The biaxial strain in the (001) plane at which the density of PbS (rock salt) reaches 7.25 g/cm³, within 0.02 g/cm³, is determined from calculations with PBE in SIESTA. Only the settings -1.5, -0.75, 0, +0.75 and +1.5 % could be sampled in the runs.

The search is started at -1.5 %, which yields 7.45 g/cm³. The last value was found to be too high. This points to the side of -0.75 %, because stretching a crystal usually lowers its density, and a value of 7.35 g/cm³ was obtained with that setting. Assuming a linear dependence between the last two points, the target would be reached at about 0.00 %. At 0 %, the nearest setting available, 7.26 g/cm³ is obtained. The result therefore agrees with the target of 7.25 g/cm³ within the tolerance, so no further runs were made. In total, three runs were required.

In the following table, every run described above is reported in the order of execution.

| strain (%) | density (g/cm³) |
|---|---|
| -1.5 | 7.45 |
| -0.75 | 7.35 |
| 0 | 7.26 |